Searching crystals that contain indium for a target longitudinal speed of sound

Search over 16 crystals that contain indium. Target longitudinal speed of sound: 4.57 km/s within 0.10 km/s. Each candidate is a separate PET-OMat-S calculation in UPET. The following table gives the mean nearest-neighbour distance of each candidate. All values come from earlier calculations.

```
candidate            mean nearest-neighbour distance (Å)
Ga2In2Sb3As (R3m)                                  2.665
In4NiCu (I422)                                     2.758
YInAg (I4mm)                                       3.046
Al3Ga2In3PN7 (Cm)                                  1.992
In2CdS4 (spinel)                                   2.595
GaIn2As2N (Cm)                                     2.234
Ga2In2SbAs3 (R3m)                                  2.584
YScIn2N4 (C2)                                      2.319
GaIn2As2P (Immm)                                   2.694
AlGaInAs3 (Imm2)                                   2.525
In2NiS4 (spinel)                                   2.377
In6SbAs5 (Cm)                                      2.693
Al7In2Ni6 (R3)                                     2.456
In2CS (P3m1)                                       2.301
Sc3AlInN5 (R3m)                                    2.219
In3Ni6CuAg2 (P-6m2)                                2.560
```

Guide for this search: among crystals that contain indium, those with a larger mean nearest-neighbour distance mostly have a lower longitudinal speed of sound. This comes from earlier results.

Candidate 1 is GaIn2As2P. The calculated longitudinal speed of sound is 3.87 km/s.

The result is below the target. In3Ni6CuAg2 has a smaller mean nearest-neighbour distance (2.560 Å) and is tried next. It gives 4.33 km/s.

Linear estimate: mean nearest-neighbour distance about 2.490 Å. Closest left: Al7In2Ni6, at 2.456 Å. Value: 6.21 km/s.

The two latest results on a straight line point to a mean nearest-neighbour distance near 2.547 Å. Of the remaining crystals, AlGaInAs3 is closest, with 2.525 Å. It gives 4.62 km/s.

This crystal fits. The search is complete after four runs.